Among 10 crystals of three elements, the aim is one with a band gap of 0.33 eV, give or take 0.06 eV. The band gap is calculated with PBEsol in GPAW 26.7.0 with local orbitals for one candidate after another. These values rest on structures that had already been relaxed with a different method, r2SCAN.

Known values of mean atomic mass for all candidates are collected below.

| candidate | structure | mean atomic mass (u) |
|---|---|---|
| SiGe2Sn | Cm | 73.01 |
| Si2GeO6 | C222 | 24.98 |
| NaBeSb | P6_3/mmc | 51.25 |
| Mo2AsP | Pmm2 | 74.45 |
| Ti2Si3Ge | C222 | 42.10 |
| TiCu2Se3 | Imm2 | 68.65 |
| Cu5AgSn6 | P-3m1 | 94.82 |
| Si5Ge6Sn | Cm | 57.91 |
| CuGeP2 | I-42d | 49.53 |
| MgGeP2 | I-42d | 39.72 |

Among crystals of three elements, a higher mean atomic mass has mostly gone together with a smaller band gap in earlier results, and that pattern guides the search.

The first candidate is Mo2AsP, and its band gap comes out as 0.00 eV. Below the target, then. Next in line is TiCu2Se3, chosen for its lower mean atomic mass of 68.65 u, and it gives 0.37 eV. This crystal fits, and the search ends here.